We look for the biaxial strain in the (0001) plane that brings the strain normal to the plane of ZrMo2O8 (P-3m1) to -2.7 %, allowing a tolerance of 0.4 %. The calculations use PET-OMat-S+D3(BJ) in UPET. Calculations are available only at -1.5, -0.75, +0.75 and +1.5 %, so the answer has to be one of these settings.

A first calculation at -0.75 % yields 1.8 %. The value so far is too high. Since a crystal that is stretched in a plane usually gets thinner across it, the next setting to try is +1.5 %, which gives -5.0 %.

The linear estimate from the last two runs is about +0.74 %. The nearest setting we can use is +0.75 %, giving -2.8 %. This is within the tolerance, so the search ends here.